Calculations with PBE, run in GPAW, are used to find the biaxial strain in the (001) plane that brings the strain normal to the plane of Li2FeCoP2 (P-4m2) to 0.626 %, allowing 0.060 % either way. Any answer has to come from a short list, since runs are available at -1, -0.5, +0.5 and +1 % and nowhere in between.

The first run, at +1 %, gives -0.589 %.

So far the value is too low. Since a crystal that is stretched in a plane usually gets thinner across it, the next setting to try is -0.5 %, which gives 0.306 %.

A straight line through the last two runs reaches the target at about -1.04 %. The nearest available setting is -1 %, which gives 0.612 %.

This falls within the tolerance of the target, and the search ends after three runs.